For KTaO3 (cubic perovskite), the isotropic strain is sought that brings the band gap to 1.99 eV, within 0.01 eV, using PBE calculations in the unnamed code. The accessible settings are limited to 0, +0.6, +1.2, +1.8, +2.4 and +3 %.

Starting at +1.2 %, the value is 2.08 eV.

This is too high, and a single run does not show which way to go. A second run at 0 % gives 2.16 eV.

By a linear estimate the target lies at about +2.55 %. The run at +2.4 %, the nearest setting, gives 1.99 eV.

That result meets the target of 1.99 eV within the tolerance. The search stops after three runs.